This entry records a search among 17 crystals that contain aluminium for one with a formation energy of -1.219 eV/atom, within 0.100 eV/atom. Candidates are calculated one after another with r2SCAN, using VASP 6.6.1. The mean nearest-neighbour distance of each candidate, known from earlier calculations, is listed below.

| candidate | structure | mean nearest-neighbour distance (Å) |
|---|---|---|
| Al2GaIn5Sb2N6 | Pm | 2.12 |
| AlGaIn3P5 | C222_1 | 2.46 |
| AlP | WC type | 2.55 |
| ZnAlGaSe4 | I-4 | 2.41 |
| Al3GaP4 | Pmm2 | 2.33 |
| TaNbAl12W2 | Pmmm | 2.69 |
| LaAl4Bi3O12 | Im-3m | 2.04 |
| LaTiAlPbO6 | P4_2/mmc | 2.08 |
| Al4Ag3AuO8 | Imm2 | 1.96 |
| Al5Ga3In4As6P6 | P1 | 2.44 |
| GaAlN2 | I-42d | 1.90 |
| Al2In4Sb3N3 | P3m1 | 2.31 |
| NbAlO4 | Cmmm | 1.94 |
| Al2Ga4Sb3N3 | Cm | 2.12 |
| Sc3AlIn2N6 | P2/m | 2.21 |
| Al3In2As4N | Cm | 2.29 |
| Al2AsCNO | R-3m | 1.97 |

For crystals that contain aluminium, previous results suggest that the formation energy is mostly higher when the mean nearest-neighbour distance is larger, and the candidates are chosen with this in mind. The first candidate is Al2In4Sb3N3, with a formation energy of -0.074 eV/atom. Since this lies above the target, the next candidate is LaAl4Bi3O12, with a smaller mean nearest-neighbour distance of 2.04 Å. It gives -2.609 eV/atom. The last two results, joined by a straight line, reach the target at a mean nearest-neighbour distance of approximately 2.19 Å. The next candidate is therefore Sc3AlIn2N6 (2.21 Å), giving -1.235 eV/atom. This is the crystal that matches -1.219 eV/atom, so the search finishes here.